Among 12 films with (100) faces, one is sought whose ionisation energy lies within 0.05 eV of 5.17 eV. The ionisation energy is obtained candidate by candidate from PBEsol calculations in VASP. For each candidate, the mean nearest-neighbour distance has already been calculated. The values are as follows.

<table>
<tr><th>candidate</th><th>crystal structure</th><th>film</th><th>mean nearest-neighbour distance (Å)</th></tr>
<tr><td>Al2InSb3(100)</td><td>Imm2</td><td>8.9 Å</td><td>2.688</td></tr>
<tr><td>Zn2TeSe(100)</td><td>Pmn2_1</td><td>8.3 Å</td><td>2.446</td></tr>
<tr><td>Mg2Sn3O8(100)</td><td>C2/m</td><td>4.9 Å</td><td>1.971</td></tr>
<tr><td>Zn3Hg2Te5(100)</td><td>I-4m2</td><td>8.8 Å</td><td>2.645</td></tr>
<tr><td>Zn2CdSeS2(100)</td><td>Imm2</td><td>7.9 Å</td><td>2.339</td></tr>
<tr><td>MgHg4S5(100)</td><td>I-4m2</td><td>4.1 Å</td><td>2.440</td></tr>
<tr><td>PbSnS2(100)</td><td>C2/m</td><td>8.2 Å</td><td>2.646</td></tr>
<tr><td>Pb2SeS(100)</td><td>P4/nmm</td><td>8.6 Å</td><td>2.786</td></tr>
<tr><td>Ga3As2N(100)</td><td>Imm2</td><td>5.6 Å</td><td>2.095</td></tr>
<tr><td>SnPb4Se5(100)</td><td>I4/mmm</td><td>4.3 Å</td><td>2.803</td></tr>
<tr><td>YSc2InN4(100)</td><td>I4/mmm</td><td>7.0 Å</td><td>2.250</td></tr>
<tr><td>Mg2SeS(100)</td><td>Pmmn</td><td>9.4 Å</td><td>2.536</td></tr>
</table>

Within films with (100) faces, earlier work shows that a lower ionisation energy is mostly found together with a larger mean nearest-neighbour distance, and candidates are chosen accordingly. Al2InSb3(100) is taken first. Its ionisation energy is 4.80 eV. The value lies below the target, so Mg2SeS(100), whose mean nearest-neighbour distance of 2.536 Å is smaller, is calculated next, giving 4.90 eV. Linear estimation from the last two results points to a mean nearest-neighbour distance near 2.126 Å. Ga3As2N(100), whose mean nearest-neighbour distance is 2.095 Å, is the closest left, and it gives 5.18 eV. As the value meets the target of 5.17 eV within the tolerance, the search ends with this crystal.